### Screening films that contain tin for a given ionisation energy

This section searches 13 films that contain tin for an ionisation energy of 6.240 eV, with a tolerance of 0.100 eV. The ionisation energy of each candidate is computed in turn with GPAW 26.7.0 at the PBEsol level. From earlier calculations, the band gap of each candidate is known. The values are given in the following table.

```
candidate,crystal structure,film,band gap (eV)
Ag2SnTe3(100),Imm2,4.6 Å,0.63
Sn3Te2S(10-10),P-3m1,7.5 Å,0.46
GeSnS2(010),Cm,5.9 Å,0.43
SnO2(100),I4/m,5.3 Å,0.25
SnPbOF2(100),Pmmn,11.9 Å,2.44
GeSnTe2(11-20),C2/m,4.3 Å,0.46
WSnTe2S2(110),Imm2,5.4 Å,0.54
SnF2(001),P2_12_12_1,16.5 Å,3.34
PbSnS2(10-10),R-3m,5.9 Å,0.45
Cs2SnBr6(111),Fm-3m,18.7 Å,1.43
Ge2SnSe3(11-20),P3m1,6.0 Å,0.40
GeSnO4(010),P2_1/c,9.3 Å,1.73
SiGeSn(001),C2/m,"10.7 Å, H-capped",0.18
```

For films that contain tin, earlier results indicate that the ionisation energy is mostly higher when the band gap is larger. This rule guided the next choice.

For the first candidate, WSnTe2S2(110), the result is 5.259 eV. Too low a value calls for a larger band gap. The next candidate, GeSnO4(010) with 1.73 eV, gives 8.093 eV. From the last two results, a linear estimate gives roughly 0.95 eV for the band gap. The candidate left that comes nearest is Ag2SnTe3(100) (0.63 eV). It gives 4.825 eV. A straight line through the last two results puts the target at a band gap of about 1.11 eV. Of the crystals left, Cs2SnBr6(111) comes nearest, at 1.43 eV, and gives 6.243 eV. The search ends here, as this crystal fits the target. In total, four runs were made.